**W2Mo2SeS7 (Pm): finding the strain along [010] under uniaxial stress that gives a chosen minimum direct gap**

Which strain along [010] under uniaxial stress brings the minimum direct gap of W2Mo2SeS7 (Pm) to 1.325 eV, within 0.005 eV? Calculations with PBE+D3(BJ), carried out in VASP, settle this. The settings open to calculation are -3, -2, -1 and 0 %.

The search starts at -2 %, where the value is 1.289 eV. With the value below the target, a probe at 0 % follows. It returns 1.350 eV. A straight line through the last two runs reaches the target at about -0.8 %. The nearest available setting is -1 %, and it gives 1.322 eV. The result falls within the tolerance around the target. The search is complete after three runs.

For reference, the next table records every run in this section. The rows follow the order in which the runs were made.

```
strain (%)	minimum direct gap (eV)
-2	1.289
0	1.350
-1	1.322
```